The target was an ionisation energy of 5.995 eV, with a tolerance of 0.050 eV, and the candidates were 14 films that contain phosphorus. Each run used r2SCAN in the unnamed plane-wave code and covered a single candidate. Before the search, we gathered the mean nearest-neighbour distance of each candidate from earlier calculations:

```
candidate,crystal structure,film,mean nearest-neighbour distance (Å)
AlInP2(11-20),R3m,4.0 Å,2.3648
Ga2InAs2P(11-20),P3m1,4.1 Å,2.3844
AlGa3P2N2(010),Cm,3.5 Å,1.9474
Ga5As3P2(11-20),R3m,5.9 Å,2.3868
AlGa2In2P5(010),Cm,6.0 Å,2.3791
MgZn2P2(11-20),–,"8 Å, Zn at the surface",2.4271
SrCaZn4P4(010),C2/m,4.0 Å,2.4517
ZnAlPS(11-20),R3m,5.7 Å,2.2814
Ga3Sb2P(010),Imm2,18.7 Å,2.4607
GaP(110),zinc blende,13.6 Å,2.3410
Al4SbAsP2(11-20),R3m,6.1 Å,2.3924
AlGaPN(11-20),R3m,5.1 Å,1.9148
Al2SbP(11-20),P3m1,14.3 Å,2.4283
AlGaSbP(11-20),R3m,6.3 Å,2.4263
```

The choice was guided by earlier results for films that contain phosphorus: among them, a larger mean nearest-neighbour distance mostly came with a lower ionisation energy. The first candidate was Ga5As3P2(11-20), whose ionisation energy came out as 5.413 eV. The value lay below the target, so the search moved to a smaller mean nearest-neighbour distance. For GaP(110), with 2.3410 Å, the calculation gave 5.541 eV. Since the value was below the target, the search moved to a smaller mean nearest-neighbour distance with ZnAlPS(11-20), at 2.2814 Å, which gave 5.852 eV. The last value fell short of the target, so AlGa3P2N2(010), with its smaller mean nearest-neighbour distance of 1.9474 Å, was calculated next, giving 5.999 eV. The result was within the tolerance of the target, which identified this crystal as the one sought.